The elastic constant C13 is to be calculated with PET-OMat-S in UPET, one crystal at a time, until one of 11 crystals of space group P6_3/mmc that contain sulfur is found with a value of 38 GPa, within 1 GPa.

The table below summarises the mean nearest-neighbour distance for each candidate, taken from earlier calculations.

```
candidate	mean nearest-neighbour distance (Å)
Ga2CS	2.2991
NaLiS2	2.4452
BaPtS3	2.5976
AlInS3	2.4425
AlAuS2	2.3411
BaMoS3	2.6418
BaZrS3	2.7471
BaNiS3	2.4918
ScInS2	2.7414
SrNiS3	2.4604
BaHfS3	2.7287
```

A guide for the search comes from earlier results for crystals of space group P6_3/mmc that contain sulfur. Within this group, a larger mean nearest-neighbour distance mostly goes with a lower elastic constant C13.

1. The first run is for AlAuS2 and gives 50 GPa.
2. Since the value is too high, the next crystal should have a larger mean nearest-neighbour distance. The choice is NaLiS2, at 2.4452 Å, and it yields 4 GPa.
3. The result lies below the target, which points to a smaller mean nearest-neighbour distance. The next candidate is AlInS3, with 2.4425 Å, and it gives 44 GPa.

The search ends here without a match. From the results so far and the rule that guided the search, the wanted crystal should have a mean nearest-neighbour distance between 2.4425 Å and 2.4452 Å, but none of the untried candidates falls in that range. The closest result was that of AlInS3, with 44 GPa.